Search log for ZrHfGe2O8 (I-4): which strain along [110] under uniaxial stress gives a minimum direct gap of 5.96 eV, with a tolerance of 0.01 eV? Each point is an HSE06@PBE calculation in GPAW 26.7.0. Structures were relaxed beforehand with PBE. We can run at -1, -0.5, 0, +0.5 and +1 %, with nothing in between.

First run at 0 %: 6.03 eV.

That is too high, and one run does not show which way to move, so a second run goes at +0.5 %. It gives 5.99 eV.

The target should fall at about +0.88 %, going by a straight line through the last two runs. +1 % is the nearest available choice and gives 5.96 eV.

Close enough to 5.96 eV. Done after three runs.